The target is a formation energy of −0.2875 eV/atom, within 0.0600 eV/atom, among 11 crystals that contain indium. Each candidate's formation energy is calculated in turn with PET-OMAD-S in UPET.

Previous calculations provide the volume per atom for all candidates, as follows:

```
candidate	volume per atom (Å³)
Ga2In2SbAs3 (Amm2)	26.915
Al2In3As4P (Cm)	25.351
In2B3As2P3 (R3m)	16.757
AlIn2BP4 (Cm)	20.154
AlGa4In3P8 (Pm)	22.082
InAg5SnSb (Pmm2)	19.515
AlInBN3 (P3m1)	10.479
YSc2InN4 (R-3m)	12.262
ScAl2In3N6 (Cm)	13.496
LuScInN3 (Imm2)	12.167
YSc6InN8 (Cmmm)	11.728
```

Earlier results for crystals that contain indium point to a rule that holds for most of them: a larger volume per atom goes with a higher formation energy. The candidates were picked on that basis.

First candidate: YSc2InN4, giving −1.4378 eV/atom. That is too low, so the next candidate has a larger volume per atom: AlGa4In3P8, at 22.082 Å³. It gives −0.3178 eV/atom. This crystal is the one being sought, so the search ends after two runs.